Which of 10 crystals that contain niobium has a maximum zone-centre phonon frequency without LO shift of 181.19 cm⁻¹, within 20.00 cm⁻¹? Candidates are calculated one at a time with MACE-MPA-0 in MACE.

The following mean nearest-neighbour distances come from earlier calculations on the candidates.

| candidate | structure | mean nearest-neighbour distance (Å) |
|---|---|---|
| NbCuSe3 | C2/m | 2.40 |
| Nb3Co2Ni2Si5 | Pmm2 | 2.39 |
| Ta2Nb3C2N3 | Amm2 | 2.24 |
| Hf2Ti2NbC5 | Imm2 | 2.22 |
| NbPt | NiAs type | 2.69 |
| ZrHf2NbN4 | Pmm2 | 2.23 |
| NbMo3N4 | P-6m2 | 2.17 |
| ZrNbCrN3 | Imm2 | 2.14 |
| NbIr6Ge6 | P6/mmm | 2.56 |
| HfNbO4 | Cmmm | 2.09 |

Among crystals that contain niobium, earlier results show that a larger mean nearest-neighbour distance mostly goes with a lower maximum zone-centre phonon frequency without LO shift. This guides the choice of candidates.

The first candidate is Nb3Co2Ni2Si5, with a maximum zone-centre phonon frequency without LO shift of 307.27 cm⁻¹. To lower the result, NbIr6Ge6 is tried, with a larger mean nearest-neighbour distance of 2.56 Å. It gives 280.15 cm⁻¹. Since the value is too high, the next candidate is NbPt, whose mean nearest-neighbour distance is larger (2.69 Å). Result: 182.18 cm⁻¹. The crystal therefore meets the target 181.19 cm⁻¹, which completes the search.